For Pd (fcc), the shear strain ε_xy is sought at which the energy above the undeformed crystal equals 1.6 meV/atom to within 0.3 meV/atom. The runs were made in the unnamed code with PBE. Runs are possible at +0.29, +0.57, +0.86, +1.14, +1.43, +1.71 and +2 % and at no other settings.

A first run was made at +2 %, giving 5.6 meV/atom.

With the value so far being too high, the search is moved towards +1.14 %, because the energy rises as the crystal is deformed further. This run gives 1.8 meV/atom. As the target is reached within the tolerance, the search is stopped. Two runs were made in all.